## The density of VSn2S6 (P-3m1) as a function of biaxial strain in the (0001) plane: locating a target value

The aim here is to find the biaxial strain in the (0001) plane at which the density of VSn2S6 (P-3m1) comes to 4.40 g/cm³, within 0.01 g/cm³. Each step is a PBE+D3(BJ) calculation run in the unnamed code. Calculations are available only at -2, -1, 0, +1 and +2 %, so the answer has to be one of these settings.

The search opens with a run at −1 %, which gives 4.35 g/cm³. With the value too low, the relevant fact is that stretching a crystal usually lowers its density. Accordingly the next run uses −2 %, giving 4.40 g/cm³. This lies within the tolerance, so 4.40 g/cm³ counts as reached after two runs in total.